Finding the pressure that sets the mean nearest-neighbour distance of NbN (rock salt)

This search finds the pressure for which the mean nearest-neighbour distance of NbN (rock salt) equals 2.200 Å within 0.001 Å. Calculations: PBE, VASP. The available settings are 0, 4, 8 and 12 GPa. No other settings can be run.

Starting at 12 GPa yields 2.183 Å.
The current value is too low, and pressure usually brings the atoms closer together. We therefore try 8 GPa and get 2.191 Å.
From the last two runs, a straight line hits the target at roughly 3.5 GPa. At 4 GPa, the closest setting, the result is 2.200 Å.
The result meets the tolerance. We stop here.